Matching a wanted effective hole mass within a set of crystals that contain silicon

The target is an effective hole mass of 0.64 mₑ, within 0.05 mₑ, and the candidates are 11 crystals that contain silicon. Calculations with LDA in GPAW are run for one of them at a time. The structures used here were not relaxed with the same method. They had been relaxed earlier with PBE.

Earlier calculations give the band gap of each candidate, as listed below.

| candidate | band gap (eV) |
|---|---|
| Zr2SiGeO8 (Cmmm) | 1.1 |
| Si4GeC5 (P3m1) | 1.7 |
| VCoSi (half-Heusler) | 0.5 |
| Si3N4 (P31c) | 4.5 |
| TiSiO4 (Pnc2) | 2.1 |
| Si2P2O (Cmc2_1) | 1.5 |
| Si5GeC6 (P3m1) | 1.7 |
| Si3GeO8 (P2/m) | 3.2 |
| Hf2SiSnO8 (I-4m2) | 3.2 |
| Si9SnC2 (P3) | 0.6 |
| AlTlSiO4 (P6_3) | 4.0 |

For crystals that contain silicon, earlier results suggest that where the band gap is larger, the effective hole mass is mostly larger as well. That points us toward the next candidate.

For TiSiO4, the first candidate, the effective hole mass is 1.44 mₑ. Too high. The next candidate, Zr2SiGeO8, has a smaller band gap of 1.1 eV and gives 1.75 mₑ. The result for Zr2SiGeO8 moved away from the target, against the rule of thumb, so the band gap is not all that counts. We continue with the search. We are above the target, so we move to a smaller band gap and take VCoSi (0.5 eV). The result is 0.62 mₑ. That matches the target of 0.64 mₑ, so this crystal is the one sought.